## Data on TiO2 (P6_3/mmc): density versus share of Ti replaced by Ge

This section follows a search for the share of Ti replaced by Ge that brings the density of TiO2 (P6_3/mmc) to 2.629 g/cm³, with a tolerance of 0.050 g/cm³, based on PBEsol runs in VASP. Runs are available at 0, 25, 50, 75 and 100 % and at no other settings, which means the setting in question can only be one of these.

Starting at 50 %, the calculation gives 2.256 g/cm³. As the result is too low and the direction of change is not yet known, the next run is placed at 0 %, which yields 1.827 g/cm³.

A linear estimate from the last two results places the target near 93 %. The closest setting available is 100 %, where the value is 2.779 g/cm³. A straight line through the last two runs reaches the target at about 84 %, so the nearest available setting, 75 %, is taken next and gives 2.509 g/cm³. The search ended without a setting inside the tolerance. Between the neighbouring settings 75 % and 100 %, the results bracket 2.629 g/cm³, yet both miss it by too much. The closest is 75 % with 2.509 g/cm³, while linear interpolation places the target near 86 %.